Calculations with G0W0@PBE in ABINIT were used to find the strain along [100] under uniaxial stress at which the minimum direct gap of CsPbBrCl2 (P4/mmm) came to 2.711 eV, to within 0.010 eV. The geometries used here came from an earlier relaxation with PBEsol. Runs were available for -3, -2, -1 and 0 %, and only for these.

The search began at -2 %, which gave 2.562 eV. The value was below the target. With one run only the direction was unknown, so -3 % was tried next, giving 2.477 eV. A linear estimate from the last two runs put the target at about -0.2 %. The run was made at 0 %, the closest setting available, and gave 2.710 eV. This was within the tolerance, and the search ended after three runs.